# Identification of a crystal with a prescribed minimum direct gap among films with (11-20) faces that contain selenium

Among 12 films with (11-20) faces that contain selenium, the one with a minimum direct gap of 0.4 eV, within 0.1 eV, is sought. The minimum direct gap is calculated for one candidate at a time with LDA in SIESTA 5.4.2.

The following table lists the mean nearest-neighbour distance of the candidates as determined in earlier calculations.

| candidate | crystal structure | film | mean nearest-neighbour distance (Å) |
|---|---|---|---|
| Sc2SeC(11-20) | R3m | 5.6 Å | 2.183 |
| Cd2TeSe(11-20) | P3m1 | 8.9 Å | 2.636 |
| Zn2TeSe(11-20) | R3m | 4.1 Å | 2.438 |
| MgPbTeSe(11-20) | R3m | 6.4 Å | 2.744 |
| CdHgSeS(11-20) | P3m1 | 4.2 Å | 2.476 |
| MgZnSeS(11-20) | P3m1 | 16.1 Å | 2.380 |
| CaPbTeSe(11-20) | – | 9 Å, Se at the surface | 2.924 |
| Pb2TeSe(11-20) | R-3m | 8.9 Å | 2.914 |
| Zn2SeS(11-20) | R3m | 5.9 Å | 2.304 |
| ZnSe(11-20) | wurtzite | 7.9 Å | 2.395 |
| GeSnTeSe(11-20) | R3m | 8.3 Å | 2.700 |
| ZnHgTeSe(11-20) | P3m1 | 8.5 Å | 2.526 |

Candidates were chosen with reference to earlier results for films with (11-20) faces that contain selenium, which show that a larger mean nearest-neighbour distance mostly goes with a smaller minimum direct gap. The calculation for GeSnTeSe(11-20), chosen as the first candidate, gives 0.8 eV. As the value exceeds the target, a candidate with a larger mean nearest-neighbour distance is chosen, namely MgPbTeSe(11-20) (2.744 Å), which yields 0.4 eV. This is within the tolerance of the target, 0.4 eV, and this crystal is therefore identified as the one sought. The search ended after two runs.